**Search over pressure for the target lattice parameter b of NiPtSi2 (Pmc2_1)**

For NiPtSi2 (Pmc2_1), we vary the pressure and calculate the lattice parameter b with PET-OMAD-S in UPET until it meets 5.64 Å, within 0.01 Å. The search is limited to the settings 0, 5, 10 and 15 GPa.

The search begins at 5 GPa, with a result of 5.73 Å. The current result is too high, and pressure usually shortens the lattice parameters. The next run therefore uses 10 GPa and yields 5.68 Å.

A straight line through the two latest results meets the target near 14.0 GPa, so the next run uses 15 GPa and returns 5.64 Å. With the result inside the tolerance around the target of 5.64 Å, the search finishes after three runs.